## Finding a target mean nearest-neighbour distance among crystals of space group Fm-3m that contain nickel

The question was which of 8 crystals of space group Fm-3m that contain nickel had a mean nearest-neighbour distance of 2.4450 Å, within 0.0200 Å. We calculated the mean nearest-neighbour distance one candidate at a time, with PET-OMat-S in UPET.

The mean atomic mass did not need calculating. It was known for all candidates, as follows.

| candidate | mean atomic mass (u) |
|---|---|
| NiAu7 | 180 |
| Sr2NiMoO6 | 43 |
| Ba2NiMoO6 | 53 |
| Ni7Sb | 67 |
| Cs2NiF6 | 49 |
| Ca2NiMoO6 | 33 |
| GaNi3 | 61 |
| NiMoPb2O6 | 67 |

Earlier results for crystals of space group Fm-3m that contain nickel showed a pattern. Those with a higher mean atomic mass mostly had a larger mean nearest-neighbour distance. This guided the choice.

Ba2NiMoO6 was calculated first. The mean nearest-neighbour distance was 2.1502 Å. Below the target. A crystal with a higher mean atomic mass was needed. We took Ni7Sb (67 u), which gave 2.5577 Å. Fitting a straight line to the last two results gave a mean atomic mass of about 63 u. The next run was on GaNi3, with 61 u. The value was 2.4585 Å. This crystal met the target of 2.4450 Å. The search ended.